Among 9 crystals of three elements, we looked for a crystal with a Debye temperature of 573.2 K, within 10.0 K. Each candidate was calculated separately with PET-OMAD-S in UPET 0.3.1.

The table below gives the mean nearest-neighbour distance for each candidate, taken from calculations made earlier.

| candidate | structure | mean nearest-neighbour distance (Å) |
|---|---|---|
| Cu4BrCl3 | P-43m | 2.305 |
| Si14GeC | P-42m | 2.222 |
| Sc3TiN4 | Pm-3m | 2.195 |
| In2BSb3 | I-4m2 | 2.586 |
| Si2Ge3Sn | Imm2 | 2.431 |
| Y4Se3S | Pm-3m | 2.814 |
| Cd2SnS3 | P-3m1 | 2.738 |
| TiAlPd2 | Heusler | 2.675 |
| BaAl2C2 | P-3m1 | 2.278 |

We used a trend seen in earlier results for crystals of three elements: a larger mean nearest-neighbour distance mostly went with a lower Debye temperature.

The search began with BaAl2C2. Its Debye temperature was calculated as 534.8 K.

That was too low, so a crystal with a smaller mean nearest-neighbour distance came next: Si14GeC, whose mean nearest-neighbour distance was 2.222 Å. It gave 572.3 K.

That result matched 573.2 K within the tolerance, so the search stopped after two runs.